Among 12 crystals that contain cerium, a crystal with a formation energy of -2.427 eV/atom, within 0.100 eV/atom, is sought. Each candidate is calculated in turn with PBEsol using GPAW 26.7.0.

Earlier calculations give the following values of volume per atom for the candidates.

| candidate | structure | volume per atom (Å³) |
|---|---|---|
| CeTe | zinc blende | 44.438 |
| CeHfO4 | P4/nmm | 11.890 |
| CeZn5 | P6/mmm | 16.706 |
| CeNi2Ge2 | I4/mmm | 16.076 |
| LaCeCd3Pb3 | P-4m2 | 25.967 |
| LaCeO3 | P3m1 | 15.460 |
| BaNaCeBiO6 | F-43m | 15.756 |
| BaNaCeAsO6 | F-43m | 13.517 |
| CeFePO | P4/nmm | 14.352 |
| CeTl3F6 | Fm-3m | 22.414 |
| Rb3CeF6 | Fm-3m | 23.412 |
| Ce2GaSb4As | Cmmm | 23.574 |

Among crystals that contain cerium, those with a larger volume per atom have mostly had a higher formation energy in earlier results, and the search uses this as a guide.

The first candidate is CeZn5, with a calculated formation energy of -0.238 eV/atom. The result is too high. The next candidate, CeHfO4, has a smaller volume per atom (11.890 Å³) and gives -3.454 eV/atom. From a straight line through the last two results, the target corresponds to a volume per atom of about 13.428 Å³. The nearest candidate left is BaNaCeAsO6, with 13.517 Å³. It gives -2.361 eV/atom. The search ends here, since this crystal meets the target within the tolerance.